For TiWO4 (Cmmm) I looked for the strain along [010] under uniaxial stress that gives a density of 7.285 g/cm³, accepting a deviation of up to 0.007 g/cm³. The calculations were done with PBE in VASP 6.6.1. I can run the calculation at 0, +1, +2 and +3 % and at no other setting.

At +1 % the result is 7.331 g/cm³. Status: the value is too high. From physics, stretching a crystal usually lowers its density. I therefore ran +3 % next, which returned 7.229 g/cm³.

A linear estimate from the last two points puts the target near +1.9 %. I ran the closest setting, +2 %, and got 7.281 g/cm³. This is close enough to the target of 7.285 g/cm³, and the search ends after three runs.